Finding the share of S replaced by Se that gives TaS2 (single layer) the wanted work function

The aim is to locate the share of S replaced by Se for which TaS2 (single layer) has a work function of 5.426 eV, accurate to 0.030 eV, and VASP 6.6.1 calculations at the PBEsol level serve this purpose. Only the settings 0, 25, 62.5, 75 and 100 % are accessible to the calculations, which restricts the comparison to these points.

Starting at 62.5 %, one obtains 5.590 eV. The result exceeds the target, but one run alone does not reveal which way to move, so a further calculation at 0 % follows and gives 5.949 eV.

A linear estimate based on the two latest runs gives roughly 91 %, and the calculation at the closest available setting, 100 %, returns 5.439 eV. This value is within the tolerance of the target, so no further runs were needed, and the search was complete after three runs.